Out of 10 crystals of space group P3m1, the search looks for one with a band gap of 1.969 eV ± 0.200 eV. Each candidate is calculated in turn with HSE06 in PySCF 2.15.1. Structural relaxation was carried out separately, with PBEsol, before the properties were computed. The mean atomic mass, known for all candidates, is given in the table below.

| candidate | mean atomic mass (u) |
|---|---|
| Ag2PbAsI | 124.95 |
| GeC5 | 22.11 |
| Cd2PI | 95.67 |
| AlInSbAs | 84.62 |
| LaScO3 | 46.37 |
| GaAlP2 | 39.66 |
| Ge7Sn | 78.39 |
| ScInN2 | 46.95 |
| AlBN2 | 16.45 |
| Mg4TeS3 | 40.12 |

The choice of candidate is guided by earlier results for crystals of space group P3m1: where the mean atomic mass is higher, the band gap is mostly smaller.

For Ge7Sn, the first crystal calculated, the band gap is 0.000 eV.

Since the result is below target, Mg4TeS3 is chosen for its lower mean atomic mass of 40.12 u. It gives 1.839 eV.

This crystal is the one that was sought, and the search ends here.